Search for a target minimum direct gap among crystals that contain lutetium

Which of 14 crystals that contain lutetium has a minimum direct gap of 0.984 eV, within 0.200 eV? The minimum direct gap is calculated for one candidate at a time with r2SCAN in VASP. Structural relaxation preceded the calculations and was done with PBE.

The table lists the known mean atomic mass of every candidate.

```json
[
  {"candidate": "LuScTa2Se8", "structure": "Cm", "mean atomic mass (u)": 101},
  {"candidate": "LuAlGa2O6", "structure": "R3", "mean atomic mass (u)": 44},
  {"candidate": "BaCaLuAsO6", "structure": "F-43m", "mean atomic mass (u)": 52},
  {"candidate": "LuScSi2O7", "structure": "C2", "mean atomic mass (u)": 35},
  {"candidate": "LuGaO3", "structure": "R-3", "mean atomic mass (u)": 59},
  {"candidate": "CsLuS2O8", "structure": "C2/m", "mean atomic mass (u)": 42},
  {"candidate": "LuYSc2O6", "structure": "Pm", "mean atomic mass (u)": 45},
  {"candidate": "LuScO3", "structure": "P2/m", "mean atomic mass (u)": 54},
  {"candidate": "LuTa2BiSe8", "structure": "Cm", "mean atomic mass (u)": 115},
  {"candidate": "Lu2Ge2O5", "structure": "P-3m1", "mean atomic mass (u)": 64},
  {"candidate": "LaLuAl2O6", "structure": "R32", "mean atomic mass (u)": 46},
  {"candidate": "LuGa3O6", "structure": "Cm", "mean atomic mass (u)": 48},
  {"candidate": "Lu2ScAlO6", "structure": "R3", "mean atomic mass (u)": 52},
  {"candidate": "LuTlSeS", "structure": "R3m", "mean atomic mass (u)": 123}
]
```

Earlier results for crystals that contain lutetium show that those with a higher mean atomic mass mostly have a smaller minimum direct gap, which guides the choice of candidates.

1. Calculation begins with BaCaLuAsO6, whose minimum direct gap is 3.713 eV.
2. Too high, so the search turns to a higher mean atomic mass, choosing LuScTa2Se8 (101 u), which gives 0.961 eV.

The search ends here, as this crystal fulfils the requirement.